**Searching among crystals that contain yttrium for a crystal with a given elastic constant C33**

I want to find, among 16 crystals that contain yttrium, one with an elastic constant C33 of 297.13 GPa within 10.00 GPa. Each candidate is calculated separately with LDA in CP2K.

From earlier calculations, the candidates have the following volumes per atom.

```
candidate          volume per atom (Å³)
YInN2 (R-3m)                     13.080
YGaN2 (P3m1)                     14.300
YBiI6 (R3)                       39.847
Y2Ge2Te5 (P-3m1)                 29.297
Y2Se3 (P-3m1)                    25.013
LaYGeI2 (R3m)                    32.902
YInN2 (P4/mmm)                   13.268
YScAs2 (P4/mmm)                  21.272
YAlN2 (P-6m2)                    13.506
LaYS3 (P3m1)                     23.519
YCuO2 (P6_3/mmc)                 14.669
YSc2GaN4 (I4/mmm)                11.415
YAgO2 (P6_3/mmc)                 15.696
Y2InN3 (P-3m1)                   13.414
YAlN2 (R-3m)                     11.009
YInAg2S4 (I-4)                   24.060
```

Among crystals that contain yttrium, a larger volume per atom has mostly gone with a lower elastic constant C33 in earlier results, and this guides my choice. The first candidate is YScAs2. Its elastic constant C33 is 221.74 GPa. To bring the value up I need a smaller volume per atom, so I calculate YAgO2 (15.696 Å³) and find 291.48 GPa. This crystal meets the requirement, and the search ends.